### Searching crystals that contain scandium for a target elastic constant C33

This record asks which of 13 crystals that contain scandium has an elastic constant C33 of 357.86 GPa, to within 9.00 GPa. The elastic constant C33 is calculated for one candidate at a time with PET-OMAD-S in UPET 0.3.1. For each candidate, the formation energy is already known from earlier calculations and is given here.

```
candidate	structure	formation energy (eV/atom)
Sc8AlInN10	R-3m	-1.77
ScAl2Ga3N6	P3m1	-1.06
YSc6N7	R-3m	-2.05
Sc5GaP6	P4/mmm	-1.26
ScAg2	I4/mmm	-0.33
Y2Sc2InN5	I4/mmm	-1.49
YSc4N5	I4/mmm	-2.01
ScTi6V	P-6m2	0.11
Y2Sc2AlN5	R3m	-1.75
Sc6SnB2Sb	P4/mmm	-0.67
NaScPd2	P4/mmm	-0.54
Sc3AlInN5	R3m	-1.43
YScIn2N4	R-3m	-0.89
```

For crystals that contain scandium, earlier results link a higher formation energy to a lower elastic constant C33 in most cases, so candidates were chosen with this in mind.

First candidate: Sc6SnB2Sb, 204.35 GPa.

Too low. Moving to a lower formation energy, the search takes Y2Sc2InN5, at −1.49 eV/atom, which returns 343.33 GPa.

With the result too low, the next choice is Sc8AlInN10, which has a lower formation energy (−1.77 eV/atom). The calculation gives 402.28 GPa.

The value is above the target, so Y2Sc2AlN5 is chosen for its higher formation energy of −1.75 eV/atom. Its result is 392.88 GPa.

The search ended without a match. On the results gathered and the rule that guided the search, the wanted crystal should have a formation energy between −1.75 eV/atom and −1.49 eV/atom, but none of the untried candidates falls in that range. The closest result was that of Y2Sc2InN5, at 343.33 GPa.